# Finding the pressure that gives Si4Ge4PbC (R3m) a chosen lattice parameter c

The question now is at which pressure the lattice parameter c of Si4Ge4PbC (R3m) reaches 56.029 Å, to within 0.030 Å. I answer it with GFN1-xTB calculations in tblite. Keep in mind that the only settings I am able to compute are 0, 2, 4 and 6 GPa.

Starting at 0 GPa, I find 57.592 Å. The current result is too high. I use the fact that pressure usually shortens the lattice parameters, so 2 GPa is the natural next step. It gives 56.186 Å.

I have not gone far enough yet, although the direction is right. At 4 GPa I get 56.025 Å. This is close enough to the target of 56.029 Å, and the search ends after three runs. An interpolation between the runs puts the exact value of 56.029 Å at about 3.95 GPa.